The task is to find the pressure at which the band gap of BaSrSeO (P4/mmm) reaches 1.78 eV, within 0.01 eV. We answer this with MS2 calculations in VASP 6.6.1. You can pick from 0, 2, 4 and 6 GPa, and no other settings are possible for the runs.

The first setting is 0 GPa, which gives 1.96 eV. The first run, at the outermost setting, gave a value that is too high. With that, the search can only move in one direction. Next comes 2 GPa, with a result of 1.90 eV.

Drawing a straight line through the last two results, the target lies near 6.0 GPa. The nearest available setting, 6 GPa, gives 1.78 eV. This value is close enough to the target, and we stop after three runs.